## Search over biaxial strain in the (001) plane for a chosen minimum direct gap in MgGa4CdO8 (F-43m)

At which biaxial strain in the (001) plane does the minimum direct gap of MgGa4CdO8 (F-43m) come to 2.107 eV, within 0.010 eV? Calculations with PBEsol in VASP 6.6.1 are used to answer this. Calculations are available only at the following settings: -2, -1, 0, +1 and +2 %.

At 0 %, the first run yields 2.299 eV. This is too high, and one run does not show which way to move, so a second run is made at -1 %. It gives 2.306 eV.

That moved away from the target, so the search turns to +1 %, on the opposite side, which gives 2.200 eV. The last two runs, joined by a straight line, point to about +2.8 %. The nearest setting that can be used is +2 %, giving 2.105 eV. That is close enough to 2.107 eV, and no further runs are made. In total four runs were needed.